Finding a crystal with a target mean nearest-neighbour distance among crystals of space group P4/mmm

The task is to pick out, from 13 crystals of space group P4/mmm, one that has a mean nearest-neighbour distance of 2.6265 Å within 0.0200 Å. We calculate the mean nearest-neighbour distance for a single candidate at a time with AM05, run in VASP. Before calculating anything, we collect the known mean atomic mass of every candidate in a table.

| candidate | mean atomic mass (u) |
|---|---|
| Ga2NiPt | 98 |
| TiSnPb2O6 | 68 |
| TaAlRu2 | 103 |
| Y2Sc2O | 57 |
| TiInCN | 47 |
| FePt3 | 160 |
| In2Rh | 111 |
| ZrSnPb2O6 | 72 |
| SrMgO2 | 36 |
| CoNiSi4 | 38 |
| NbGaPb2O6 | 67 |
| SeS | 56 |
| InPt5As | 166 |

We can let earlier results guide the search. Among crystals of space group P4/mmm, those with a higher mean atomic mass have mostly also shown a larger mean nearest-neighbour distance.

The first candidate is Ga2NiPt, and the calculation gives a mean nearest-neighbour distance of 2.5484 Å. Since the result is too low, the next candidate should have a higher mean atomic mass. TaAlRu2, at 103 u, gives 2.6416 Å. So this is the crystal we were looking for, with a result close enough to 2.6265 Å. The search took two runs.